Question: for which biaxial strain in the (0001) plane is the volume per atom of LaAl2BiO6 (R32) equal to 10.66 Å³, within 0.03 Å³? I settle it with calculations at the r2SCAN level in the unnamed code. The settings available to me are -1, 0, +1 and +2 %, and nothing in between.

At 0 % I obtain 10.84 Å³.

−1 % is the next setting I try, because the value is too high and stretching a crystal usually gives it more volume. It yields 10.68 Å³. With this I have met the target of 10.66 Å³ after two runs.